The aim was to find the share of As replaced by P at which BAs (wurtzite) has a density of 2.9 g/cm³, to within 0.1 g/cm³, using GFN1-xTB calculations in tblite 0.8.0. The available runs are restricted to 0, 25, 50, 75 and 100 %, and intermediate settings were not computed.

A first calculation at 50 % yields 4.2 g/cm³.
Since the value is too high and one run cannot tell which way to go, we checked 0 % as well and found 5.4 g/cm³.
Moving the wrong way, the result called for a run on the other side, at 75 %, which yields 3.6 g/cm³.
The last step helped but did not go far enough, so 100 %, further along, came next and gave 2.9 g/cm³.
The target, 2.9 g/cm³, is thus reached within the tolerance after four runs, and the search ends.